The aim is to find, among 10 crystals of space group P-43m, one with a bulk modulus of 68.3 GPa within 4.0 GPa. Candidates are calculated one after the other with PET-MAD-S 1.6 in UPET 0.3.1. For each candidate, the mean nearest-neighbour distance from earlier calculations is given in the table.

```
candidate    mean nearest-neighbour distance (Å)
LiBF4                                      1.496
Al4SbP3                                    2.430
SiSn7                                      2.722
B4PN3                                      1.673
Ga4Sb3N                                    2.281
Si4Ge3C                                    2.137
Mg4Cu3AuSn4                                2.687
In4AsN3                                    2.255
GaIn3N4                                    2.044
GeSn4C3                                    2.279
```

The choice is guided by earlier results for crystals of space group P-43m, in which a larger mean nearest-neighbour distance mostly coincides with a lower bulk modulus.

A first calculation for GaIn3N4 gives 149.3 GPa. Above the target, the search moves to a larger mean nearest-neighbour distance and takes Al4SbP3 (2.430 Å). This gives 68.5 GPa. This crystal meets the target of 68.3 GPa within the tolerance, and the search stops.